# Substitution energy as the selection criterion among palladium-doped crystals

Among 8 palladium-doped crystals, one with a substitution energy of 9.470 eV, within 0.200 eV, was sought. Candidates were calculated one after another with r2SCAN in the unnamed plane-wave code. Each candidate's distance to the site's neighbours, as obtained in earlier calculations, is given in the following table.

\begin{tabular}{lrrr}
\hline
candidate & crystal structure & defect & mean distance to neighbours (Å) \\
\hline
NbN & NiAs type & Pd-doped, cell of 36 atoms & 2.37 \\
AlRu & CsCl type & Pd-doped, cell of 32 atoms & 2.63 \\
Y2O3 & Ia-3 & Pd-doped, cell of 40 atoms & 2.20 \\
Nb & bcc & Pd-doped, cell of 32 atoms & 2.86 \\
Pt3Rh & P4/mmm & Pd-doped, +2.4\% biaxial strain in the (001) plane, cell of 32 atoms & 2.77 \\
BaPtSi3 & I4mm & Pd-doped, cell of 25 atoms & 2.52 \\
Ni3Si & Cu3Au type & Pd-doped, cell of 32 atoms & 2.52 \\
AlInIr6 & P4/mmm & Pd-doped, cell of 32 atoms & 2.80 \\
\hline
\end{tabular}

The search drew on earlier results for palladium-doped crystals, in which a larger distance to the site's neighbours mostly coincided with a lower substitution energy. Candidate 1, Pd-doped AlRu, gave a substitution energy of -0.976 eV. Since the value fell short of the target, Pd-doped NbN was chosen for its smaller distance to the site's neighbours of 2.37 Å. Its result was 4.057 eV. The result lay below the target. The next candidate, Pd-doped Y2O3, had a smaller distance to the site's neighbours (2.20 Å) and gave 9.505 eV. This was the crystal sought, and the search for 9.470 eV ended after three runs.